The band gap of 10 crystals that contain tin is to be calculated with WC in ABINIT 10.8.3, one candidate at a time, until one meets 0.653 eV within 0.100 eV. Before these calculations, the structures had been relaxed with PBE.

The candidates and their known mean atomic mass are listed below.

\begin{tabular}{lrr}
\hline
candidate & structure & mean atomic mass (u) \\
\hline
SnPb3S4 & Cmmm & 108.57 \\
SnPb3Se2S2 & Cmmm & 120.30 \\
HgSn2Te2Se & P-3m1 & 128.70 \\
CoRu2Sn & Heusler & 94.95 \\
SnO2 & P6\_222 & 50.24 \\
HfSnO4 & P-42\_1m & 60.20 \\
Sr2TiSnO6 & I4/m & 43.78 \\
SiSn & zinc blende & 73.40 \\
ZnSnN2 & R3m & 53.03 \\
SrZrHfSnO6 & R3m & 57.20 \\
\hline
\end{tabular}

For crystals that contain tin, earlier results indicate that the band gap is mostly smaller where the mean atomic mass is higher, and the search made use of this.

The first candidate is SnPb3S4, whose band gap comes out as 0.000 eV.

The result is below the target, so CoRu2Sn, with a lower mean atomic mass of 94.95 u, is calculated next and gives 0.000 eV.

With the result too low, the search moves to SiSn, whose mean atomic mass of 73.40 u is lower, and obtains 0.293 eV.

A straight line through the last two results puts the target at a mean atomic mass of about 46.92 u. Of the remaining candidates, Sr2TiSnO6 comes closest (43.78 u), and it gives 2.848 eV.

From the last two results, a linear estimate suggests a mean atomic mass of about 69.23 u. Among the remaining crystals, HfSnO4 (60.20 u) lies nearest and gives 2.269 eV.

Taken together, the results so far and the rule that guided the search place the wanted crystal at a mean atomic mass between 60.20 u and 73.40 u, yet none of the candidates still untried falls in that interval. The closest result came from SiSn, at 0.293 eV, and the search ends here after five runs.